## Density across crystals that contain carbon: looking for a match to the target

Using SevenNet-0 in SevenNet 0.13.0, the density was calculated for one candidate at a time, to find which of 12 crystals that contain carbon reaches 5.39 g/cm³, within 0.40 g/cm³. The mean atomic mass of every candidate is already known and is listed below.

```
candidate	structure	mean atomic mass (u)
TiMoC	R3m	52
ZrSiC2	Cm	36
SiC	R-3m	20
SiSnC2	R3m	43
Mg6Cd2CN	P4/mmm	40
CaCN2	R-3m	20
Hf4CN3	R-3m	96
Si7GeC8	P3m1	23
Hf2TiC3	Immm	73
HfTiAsC	P4/mmm	78
CdCO3	R-3c	34
W3Mo2C5	Cm	80
```

The choice is guided by earlier results for crystals that contain carbon. In these, crystals with a higher mean atomic mass mostly also have a higher density.

1. Starting with Mg6Cd2CN, the calculated density is 3.76 g/cm³.
2. Too low, so we looked for a higher mean atomic mass. The choice is TiMoC, whose mean atomic mass is 52 u, and the result is 6.78 g/cm³.
3. A linear estimate from the last two results points to a mean atomic mass near 46 u. The closest remaining candidate is SiSnC2, at 43 u, which yields 5.25 g/cm³.

That matches the target of 5.39 g/cm³, and the search ends with this crystal.